The mean nearest-neighbour distance of crystals of three elements: a screening for a specified value

This search aims to identify, among 13 crystals of three elements, one whose mean nearest-neighbour distance equals 2.50 Å within 0.03 Å. The mean nearest-neighbour distance of each candidate is computed individually with LDA in VASP.

The candidates are listed below together with their mean atomic mass, which is known in advance.

| candidate | mean atomic mass (u) |
|---|---|
| Si4GeC5 (R3m) | 24.5 |
| Mg2CuO3 (P-3m1) | 26.7 |
| TaWMo4 (Cmmm) | 124.8 |
| YAlN2 (I4_1/amd) | 36.0 |
| B2SbAs (R3m) | 54.6 |
| Mg3CuAg4 (C222) | 71.0 |
| WTeS (P-6m2) | 114.5 |
| TiVSi4 (Amm2) | 35.2 |
| ZnCd3Se4 (P-43m) | 89.8 |
| HfSnO4 (Pm) | 60.2 |
| MgCd5As4 (P-42m) | 88.6 |
| HfWO5 (Cc) | 63.2 |
| Ni4SiGe3 (Pmn2_1) | 60.1 |

Among crystals of three elements, earlier results indicate that a higher mean atomic mass mostly goes with a larger mean nearest-neighbour distance. The search uses this as a guide.

The first crystal taken up is TaWMo4, and its mean nearest-neighbour distance is found to be 2.71 Å.

The result lies above the target. Moving to a lower mean atomic mass, the next candidate is WTeS (114.5 u), which gives 2.56 Å.

As the value is too high, a candidate with a lower mean atomic mass is selected, namely ZnCd3Se4, with 89.8 u. Its result is 2.50 Å.

The crystal thus meets the target of 2.50 Å, and the search concludes.